For AlGaO3 (R3c), the biaxial strain in the (11-20) plane was sought at which the calculated band gap equals 4.52 eV within 0.02 eV. All runs used r2SCAN+D4 in VASP. The geometries used here come from an earlier relaxation with PBEsol. Runs are restricted to -2, -1, 0, +1 and +2 %.

The search begins at -1 %, where the result is 4.77 eV. This is above the target, and since a single run does not show which direction to take, a second run follows at -2 %, giving 4.86 eV. A linear estimate from the last two points puts the target near +1.8 %, so the next run is at +2 %, the closest available setting. It yields 4.38 eV. The linear estimate based on the last two runs is about +0.8 %. Running at the nearest available setting, +1 %, yields 4.53 eV. Since this is within the tolerance, no further runs are needed, and the search is complete after four runs.